# Finding the biaxial strain in the (001) plane that gives CaF2 (fluorite) the wanted band gap

Task: find the biaxial strain in the (001) plane at which the band gap of CaF2 (fluorite) reaches 6.88 eV, within 0.02 eV. Calculations use LDA in Elk 10.4.9. Geometry relaxation was done with a different method, PBEsol, before these calculations. The calculations cover -2.4, -1.2, 0, +1.2 and +2.4 %. No other settings are available.

The first run is at 0 %. It gives 7.05 eV. Too high, and one point cannot show the trend. Second run at −1.2 %: 7.11 eV.

A linear estimate puts the target near +3.4 %. The run at +2.4 %, the nearest available, gives 6.68 eV. The last two points, joined by a straight line, hit the target near +0.7 %. Next run: +1.2 %. Result: 6.87 eV. The result is close enough to 6.88 eV. The search ends here, after four runs.